The exercise asked at which share of Hg replaced by Cd the transverse speed of sound of HgSe (zinc blende) reached 1.612 km/s, within 0.020 km/s. Calculations with WC in SIESTA were used to answer it. Runs could be carried out only at 0, 25, 50, 75 and 100 %, so the search was restricted to these settings.

Starting at 75 %, we found 1.427 km/s. Too low, but one run alone did not reveal which way to move. A run at 50 % followed and gave 1.321 km/s.

Since the last step had gone the wrong way, we tried 100 % instead, which gave 1.618 km/s. This was within the tolerance of the target, and the search ended after three runs. Between the runs, interpolation gave about 99.2 % as the setting for exactly 1.612 km/s.